Our target is a density of 2.9 g/cm³, with a tolerance of 0.3 g/cm³. The candidates are 14 crystals that contain tin. We compute their densities one by one with PET-MAD-S 1.6 in UPET 0.3.1. The mean atomic mass of each candidate is already known. It is listed below.

| candidate | structure | mean atomic mass (u) |
|---|---|---|
| CaAu2Sn2 | C2/m | 134.29 |
| NbTlSn2 | P6_3mc | 133.68 |
| K2Sn2CS | P3m1 | 59.95 |
| Ag2PdSn | Pmn2_1 | 110.22 |
| SiGe3Sn4 | P3m1 | 90.10 |
| TiGe2SnO8 | Cmm2 | 36.65 |
| K2SnCl6 | P4/mnc | 45.51 |
| BaSn3 | Cu3Au type | 123.37 |
| Ge3Sn3N8 | R3 | 49.01 |
| IrSn2 | fluorite | 143.21 |
| Sc4GeSnTe8 | C222 | 99.43 |
| SiGeSn2O8 | P1 | 38.84 |
| CuAu3Sn4 | P-3m1 | 141.16 |
| Hf3SnSe8 | C2/m | 107.16 |

For crystals that contain tin, earlier results link the mean atomic mass to the density. A higher mean atomic mass mostly comes with a higher density. The search follows this trend. We start with Sc4GeSnTe8. The calculation gives 5.4 g/cm³. The last result lies above the target. We pick K2Sn2CS, since its mean atomic mass of 59.95 u is lower. Its result is 3.9 g/cm³. That value is too high. A lower mean atomic mass should help, so we try K2SnCl6 (45.51 u). The result is 2.7 g/cm³. That is close enough to 2.9 g/cm³. This crystal is our answer.